Determination of the biaxial strain in the (001) plane that yields a target volume per atom in K3Nb2BiO9 (P4mm)

We determine the biaxial strain in the (001) plane at which the volume per atom of K3Nb2BiO9 (P4mm) reaches 14.707 Å³ to within 0.050 Å³, using PBE calculations performed with VASP 6.6.1. In the present work, only the settings 0, +1.2, +2.4 and +3.6 % were accessible to calculation.

A first calculation is made at +1.2 %, giving 14.134 Å³.

The current value is too low. As stretching a crystal usually gives it more volume, the appropriate next setting is +3.6 %, for which the calculation returned 14.741 Å³.

With this result inside the tolerance, the search is complete after two runs in total.